Among 9 crystals that contain manganese, we look for a Fermi velocity of 2.3 ×10⁵ m/s, within 0.1 ×10⁵ m/s. One candidate at a time, PBEsol calculations in GPAW give the Fermi velocity.

The known mean atomic mass of every candidate appears in the following table.

\begin{tabular}{lrr}
\hline
candidate & structure & mean atomic mass (u) \\
\hline
V2MnNi & P4/mmm & 53.9 \\
MnIrSb & half-Heusler & 123.0 \\
Hf2MnCo & P4/mmm & 117.7 \\
MnSnBiN & P3m1 & 99.2 \\
LaMnAg2 & P4/mmm & 102.4 \\
MgMnBi & half-Heusler & 96.1 \\
ScZrVMn & Pmmm & 60.5 \\
Mn2CoPd & P4/mmm & 68.8 \\
MnCo2 & P-3m1 & 57.6 \\
\hline
\end{tabular}

Earlier results for crystals that contain manganese suggest a rule of thumb. If the mean atomic mass is higher, the Fermi velocity is mostly higher as well, and this steers the search.

1. Our first calculation, for MnCo2, yields 2.9 ×10⁵ m/s.
2. Too high, so we pick V2MnNi, with a lower mean atomic mass of 53.9 u, and get 2.3 ×10⁵ m/s.

So this crystal is the one we look for, found after two runs.